Tuning the in-plane stress of FeNi (Pmmn) through the biaxial strain in the (001) plane

The task is to find the biaxial strain in the (001) plane at which FeNi (Pmmn) has an in-plane stress of -4.02 GPa, to within 0.70 GPa, using calculations with PBEsol in VASP 6.6.1. Only -2, -1, +1 and +2 % are available as settings for the runs, and any answer must be chosen from among them.

As a starting point we take -2 %, and the result is -7.34 GPa. Since the value is too low and more stretching needs more tensile stress, there is no need to test settings on the other side. The next run, at -1 %, produces -3.67 GPa. That is close enough to the target of -4.02 GPa, and the search stops after two runs.